Searching crystals that contain selenium for a given density

Among 9 crystals that contain selenium, the search looks for one with a density of 5.0 g/cm³ (within 0.1 g/cm³). Each candidate is calculated separately with PBE in VASP 6.6.1. The following table shows the mean atomic mass of all candidates, known in advance.

```
candidate	structure	mean atomic mass (u)
Be4TeSe3	Pm-3m	50.07
ZrSeBr	P-6m2	83.37
SnSe2	P4_2/mnm	92.22
Bi2Se3	Cmmm	130.97
TiSeS3	cubic perovskite	44.60
ZnBe3Se4	Pmm2	51.04
MgCd5Se6	P-3m1	88.35
SbSe4	P4/mmm	87.53
Pb3Te2Se	P-3m1	159.30
```

Within crystals that contain selenium, previous results show a link between the two properties: a higher mean atomic mass mostly means a higher density. The next candidate is chosen with this in mind.

1. For the first candidate, Bi2Se3, the calculation gives 6.9 g/cm³.
2. Too high, so the next choice is ZrSeBr, whose mean atomic mass is lower (83.37 u). The result is 6.3 g/cm³.
3. That is above the target. The next candidate therefore has a lower mean atomic mass: Be4TeSe3, at 50.07 u, which gives 5.0 g/cm³.

With this result the search is complete. It took three runs in total.